We sought to identify which of 12 crystals that contain aluminium has a transverse speed of sound of 6.220 km/s, to within 0.060 km/s, by calculating the transverse speed of sound of one candidate at a time with PBEsol in VASP.

For each candidate the mean atomic mass is already available, and the values are listed below.

```
candidate             mean atomic mass (u)
Sc3AlN4 (I4/mmm)                     27.23
Mg2AlAgSe4 (I-42m)                   62.42
AlGaIn2As4 (Cm)                      78.25
Al2GaBAs4 (P-42m)                    54.27
Al2Pt (antifluorite)                 83.01
AlIn5As3N3 (P3m1)                    72.32
NaAlCd2Te4 (I-42m)                   98.15
TaAl5 (P6_322)                       52.64
HfAlCu2 (Heusler)                    83.14
AlRu (P2_13)                         64.03
AlGa2Sb2As (Imm2)                    80.81
Al2In2SbAsP2 (Pm)                    67.78
```

Among crystals that contain aluminium, earlier results show that a higher mean atomic mass generally goes with a lower transverse speed of sound. This trend guided the choice of candidates.

1. For the first candidate, AlIn5As3N3, the calculation gave 2.313 km/s.
2. With the result below the target, the search moved to Sc3AlN4, whose mean atomic mass is lower at 27.23 u, and obtained 6.215 km/s.

This crystal thus satisfies the target of 6.220 km/s and concludes the search.